## Volume per atom of GeC7 (P-43m) as a function of biaxial strain in the (001) plane

At what biaxial strain in the (001) plane does the volume per atom of GeC7 (P-43m) come to 7.181 Å³, within 0.010 Å³? Calculations with GFN1-xTB in tblite answer this. The computed data cover only the settings -1, -0.5, 0, +0.5 and +1 %.

Run one, at 0 %, gives 7.134 Å³. With the current value too low, the search moves to +1 %, because stretching a crystal usually gives it more volume. This setting gives 7.229 Å³. A linear estimate places the target at about +0.49 %. The run at the nearest setting, +0.5 %, yields 7.181 Å³. This is within the tolerance of the target, and the search ends.

The runs are tabulated below in order of execution.

| strain (%) | volume per atom (Å³) |
|---|---|
| 0 | 7.134 |
| 1 | 7.229 |
| 0.5 | 7.181 |